Searching among crystals of space group Imm2 that contain oxygen for a chosen mean nearest-neighbour distance

This section searches 12 crystals of space group Imm2 that contain oxygen for one with a mean nearest-neighbour distance of 1.93 Å, to within 0.02 Å. Candidates are calculated one at a time with MACE-MPA-0 in MACE 0.3.16. The mean atomic mass of every candidate is already known and is listed in the following table.

| candidate | mean atomic mass (u) |
|---|---|
| SrAl2PbO6 | 44.48 |
| LiTi2O4 | 23.81 |
| HfTi2VO8 | 37.76 |
| Ca3MgCdO5 | 33.69 |
| Hf2SiSnO8 | 52.65 |
| Mg2Zn2SiGeO8 | 29.15 |
| ScTa2VO8 | 48.82 |
| CaZrAl2O6 | 28.13 |
| TiSnPb2O6 | 67.70 |
| ZrSi2GeO8 | 29.00 |
| Zn3TeO2 | 59.29 |
| Ba3In2Se3O3 | 84.23 |

For crystals of space group Imm2 that contain oxygen, it is known from earlier results that the mean atomic mass and the mean nearest-neighbour distance mostly rise together: those with a higher mean atomic mass tend to have a larger mean nearest-neighbour distance. This served as a guide in choosing. As a starting point, Ba3In2Se3O3 is calculated, giving a mean nearest-neighbour distance of 2.49 Å. With the result too high, Mg2Zn2SiGeO8 is chosen next for its lower mean atomic mass of 29.15 u. It gives 1.84 Å. A linear estimate from the two most recent results places the target near a mean atomic mass of 36.78 u. Among the crystals left, HfTi2VO8, with 37.76 u, is closest and yields 1.93 Å. This crystal therefore meets the target of 1.93 Å, and no further candidates need to be examined.